For Si2GeC (P3m1), the task is to find the pressure at which the density comes to 4.585 g/cm³, give or take 0.030 g/cm³. The runs were done with PBEsol in GPAW. One thing to be aware of is that the setting cannot be varied freely. Runs are possible at 0, 4, 8 and 16 GPa and at no other values.

I started at 0 GPa, which gives 3.932 g/cm³.

The current result is too low, and pressure raises the density. Putting those two together, the next setting to try was 8 GPa. It gave 4.355 g/cm³.

The last two points, joined by a straight line, hit the target at about 12.3 GPa. The nearest setting to that is 16 GPa, which comes out at 4.582 g/cm³.

That is close enough to 4.585 g/cm³, so no further runs were needed.